Goal: find the pressure at which the lattice parameter a of SnO2 (rutile) reaches 4.713 Å, within 0.007 Å. Calculated with rev-vdW-DF2 in CP2K. Settings are limited to 0, 4, 8 and 12 GPa. Other values cannot be run.

Run 1, at 0 GPa, gives 4.822 Å. The result is too high. From physics, pressure usually shortens the lattice parameters. So the search goes to 8 GPa. It gives 4.733 Å.

Closer, still short. Further to 12 GPa. Result: 4.696 Å. None of the settings gives a result within the tolerance. The target, 4.713 Å, lies between the results of the neighbours 8 GPa and 12 GPa. 12 GPa is nearest, with 4.696 Å. A straight line between them gives about 10.2 GPa at the target.